Which share of Cd replaced by Zn gives CdO (zinc blende) a bulk modulus of 108.4 GPa? A result within 2.0 GPa counts as a hit. Runs are made with MACE-MPA-0 in MACE 0.3.16. Settings in between cannot be run. The allowed settings are 0, 25, 50, 75 and 100 %.

The first run is at 100 %. It gives 129.4 GPa.

The first run used the setting at one end of the range, and its result was too high. Only settings on one side of it are left. The next run uses 50 %. It gives 108.8 GPa.

This value is close enough to the target. No further runs are needed.